The study seeks the pressure at which CrReS6 (P4/m) has a mean nearest-neighbour distance of 2.10 Å, within 0.01 Å. We run PET-OMAD-S in UPET to find it. Runs are available at 0, 5, 10 and 20 GPa and at no other setting.

At 0 GPa, the first calculation yields 2.16 Å. It is known that pressure usually brings the atoms closer together. As the present result is too high, the search continues with 5 GPa and finds 2.13 Å. From the last two runs, a linear estimate puts the target at about 10.0 GPa. The run at 10 GPa, the nearest available setting, returns 2.10 Å. The result lies within the tolerance, which ends the search after three runs.